Which of 12 crystals of space group P4/mmm has a density of 7.06 g/cm³, within 0.40 g/cm³? The density is calculated with LDA in GPAW for one candidate at a time. Candidates, with mean atomic mass as already known:

```
candidate  mean atomic mass (u)
Cu2RuMo                   81.03
CuAu                     130.26
Al2CuRh                   55.10
La2AlFeO6                 45.66
Hg2Pt                    198.75
SrCaTi2O6                 31.94
CdPt                     153.75
Sr2SiGeO6                 37.19
NaTaS2O                   56.81
Hf3TiN4                   79.92
NaBr2F                    50.45
Y6GaPbC2                  83.44
```

For crystals of space group P4/mmm, earlier results indicate that mean atomic masses and densities mostly rise together. Candidates are chosen accordingly.

The first candidate is Hg2Pt, with a density of 15.55 g/cm³. A candidate with a lower mean atomic mass should bring the value down. The next one is Cu2RuMo, whose mean atomic mass is 81.03 u, and it gives 10.68 g/cm³. Above target. Sr2SiGeO6, whose mean atomic mass is lower at 37.19 u, gives 6.08 g/cm³. A straight line through the last two results puts the target at a mean atomic mass of about 46.53 u. Nearest among those left: La2AlFeO6 (45.66 u), giving 7.15 g/cm³. This crystal matches the target of 7.06 g/cm³. The search ends after four runs.